Problem: find the pressure for which the calculated lattice parameter c of KLaHf2O6 (Amm2) lies within 0.0060 Å of 5.7419 Å. Method: SevenNet-l3i5, in SevenNet. Only the following settings are available for runs: 0, 2, 4 and 8 GPa.

The run at 0 GPa comes first and gives 5.8579 Å. Our current result is too high. We know that pressure usually shortens the lattice parameters, and this tells us to move to 2 GPa. There the value is 5.8254 Å. The linear estimate from the last two runs is about 7.1 GPa. The nearest setting we can use is 8 GPa, and it yields 5.7390 Å. The value falls within the tolerance, so no further runs are needed. In all, the search took three runs.